Task: determine the pressure for which the lattice parameter a of HfCoSi (half-Heusler) equals 5.80 Å to within 0.01 Å, using RPBE calculations in GPAW 26.7.0. Calculations can only be run at the following settings: 0, 3, 6 and 12 GPa.

The first run, at 6 GPa, gives 5.76 Å. At present the value is too low. It is known that pressure usually shortens the lattice parameters, so the search moves to 0 GPa. This gives 5.84 Å.

A straight line through the last two runs reaches the target at about 3.0 GPa. The nearest available setting is 3 GPa, which gives 5.80 Å. This falls within the tolerance, which ends the search.

All the runs mentioned so far are given in the table below, in the order of calculation.

| pressure (GPa) | a (Å) |
|---|---|
| 6 | 5.76 |
| 0 | 5.84 |
| 3 | 5.80 |